We determine the strain along [110] under uniaxial stress for which the density of AlNi (CsCl type) equals 5.877 g/cm³ within 0.005 g/cm³, and we do so by running PET-OMat-S calculations in UPET. We can only run the calculations at -2, -1, 0, +1 and +2 %.

The search starts at 0 %, where the result is 5.920 g/cm³. So far the result is too high. We know that stretching a crystal usually lowers its density. This points to +2 %, which yields 5.867 g/cm³. The target lies between the results at 0 % and +2 %, so we run next at +1 %, between the two. This gives 5.894 g/cm³. Settings +1 % and +2 % sit next to each other, and their results enclose 5.877 g/cm³. Neither one is close enough, so the search ends without a match. The nearest result comes from +2 % (5.867 g/cm³). Interpolating linearly between them gives about +1.6 %.

Here are all the runs described above, listed from first to last:

```
strain (%)  density (g/cm³)
0                     5.920
2                     5.867
1                     5.894
```